## The in-plane stress of Be2C (antifluorite) as a function of biaxial strain in the (001) plane

Calculations with PBE in GPAW 26.7.0 serve to find the biaxial strain in the (001) plane that brings the in-plane stress of Be2C (antifluorite) to -9.92 GPa, to within 0.90 GPa. Calculations are available only at -1.6, -0.8, +0.8 and +1.6 %, so the answer must be chosen from these settings.

At -0.8 %, the starting point, the result is -4.82 GPa. It is known that more stretching needs more tensile stress. The present value is too high, so the search moves to -1.6 % and obtains -9.95 GPa. The search thus ends at -1.6 %, with -9.95 GPa after two runs.